The search covered 10 crystals of space group R-3m, and the aim was a transverse speed of sound of 2.98 km/s, within 0.10 km/s. The transverse speed of sound was obtained for each candidate in turn with PET-OMat-S in UPET 0.3.1.

Values of the mean nearest-neighbour distance, known for each candidate from earlier work, are given in the table below.

| candidate | mean nearest-neighbour distance (Å) |
|---|---|
| MgGeN2 | 2.10 |
| SrSnSe2 | 3.10 |
| Zr3TaN4 | 2.26 |
| K2PbBi3 | 3.56 |
| YAl4N5 | 2.10 |
| In2TeS | 2.96 |
| K4BeSb2 | 3.04 |
| Li2Cr3SO8 | 1.88 |
| MnMo3 | 2.66 |
| Al3Co | 2.54 |

Previous results had indicated that, among crystals of space group R-3m, a larger mean nearest-neighbour distance usually meant a lower transverse speed of sound, and candidates were chosen with this in view.

A first calculation, for Li2Cr3SO8, gave a transverse speed of sound of 4.20 km/s. The result exceeded the target, and a candidate with a larger mean nearest-neighbour distance was chosen, Zr3TaN4 at 2.26 Å. This gave 3.66 km/s. By a linear estimate through the last two results, the target lay at a mean nearest-neighbour distance of about 2.74 Å. Of those not yet calculated, MnMo3, at 2.66 Å, came closest. It gave 3.05 km/s. It was thus the crystal that had been looked for, with a result matching the target of 2.98 km/s.